**Adjusting the pressure to reach a target band gap in AlBSbP (P3m1)**

The task was to determine the pressure that brings the band gap of AlBSbP (P3m1) to 0.69 eV within 0.01 eV. I used r2SCAN in GPAW for this. Please keep in mind that the runs are restricted to 0, 3, 6, 9 and 12 GPa.

The calculation at 0 GPa, the first of the series, gave 0.89 eV. With the extreme setting of the first run giving too high a result, every remaining candidate lay on a single side of it. Of these, 3 GPa was tried next, and the calculation returned 0.87 eV.

The direction was right, though the step was too small. A run further on, at 9 GPa, gave 0.79 eV. Since the last step helped but did not go far enough, I continued to 12 GPa, which gave 0.69 eV. As this is within the tolerance, no further runs were needed. The search took four runs in total.